To establish the pressure that gives Na2CuCl3 (P-3m1) a lattice parameter a of 3.5889 Å (tolerance 0.0100 Å), a series of PBEsol calculations was performed with GPAW 26.7.0. Runs are available at 0, 3, 6 and 12 GPa and at no other settings.

We began at 0 GPa, which yielded 3.8137 Å. The next setting, 3 GPa, was selected on physical grounds: the value so far was too high, and pressure usually shortens the lattice parameters. This run gave 3.7350 Å.

From a linear estimate through the last two runs, the target should be reached at roughly 8.6 GPa. At 6 GPa, the closest accessible setting, the value was 3.6769 Å. A linear estimate based on the last two runs places the target near 10.5 GPa. We therefore calculated at 12 GPa, the closest available setting, and obtained 3.5937 Å. With this value inside the tolerance, the search was concluded.